Target lattice parameter c of AlGaB2N4 (R3m): determination of the required pressure

For AlGaB2N4 (R3m), the pressure giving a lattice parameter c of 28.253 Å within 0.010 Å is located with r2SCAN-L calculations in VASP. Only 0, 3, 6 and 9 GPa are supported as settings for new runs.

At 0 GPa, a value of 28.334 Å is obtained. It is known that pressure usually shortens the lattice parameters. With the current value too high, 6 GPa was therefore chosen next, and 28.172 Å was obtained.

A straight line through the last two runs reaches the target at about 3.0 GPa. The nearest available setting is 3 GPa, which gives 28.251 Å. Since the target is reached within the tolerance, the search is complete.

Listed below are all of the runs mentioned, in the order in which they were performed.

| pressure (GPa) | c (Å) |
|---|---|
| 0 | 28.334 |
| 6 | 28.172 |
| 3 | 28.251 |